Finding the pressure that gives Al3NiCu (P3m1) a chosen lattice parameter a

At which pressure does the lattice parameter a of Al3NiCu (P3m1) reach 4.0147 Å, within 0.0050 Å? Calculations with PBEsol in GPAW answer this. Calculations are available only at 0, 2.5, 5 and 10 GPa.

The search starts at 0 GPa. This gives 4.0679 Å. The last result was too high. In general, pressure usually shortens the lattice parameters. This led to 2.5 GPa as the next setting, with a result of 4.0415 Å. By a linear estimate, the target lies at about 5.0 GPa. The run is made at 5 GPa, the nearest possible setting. It yields 4.0172 Å. This is within the tolerance, and the search ended.